Target band gap of InP (zinc blende) and the corresponding thickness of a film with (110) faces

For InP (zinc blende), the thickness of a film with (110) faces that brings the band gap to 0.986 eV within 0.040 eV was sought through calculations with PBEsol in GPAW. Runs are restricted to the settings 4.2, 8.4, 12.5 and 16.7 Å.

Initially, a value of 1.261 eV was obtained at 8.4 Å. As the value was too high and the direction of change was not yet known, a second run was made at 4.2 Å. It gave 1.689 eV.

The last step went in the wrong direction, so the next run was made on the other side, at 16.7 Å. It gave 0.971 eV. With this, the target was reached to within the tolerance after three runs in total.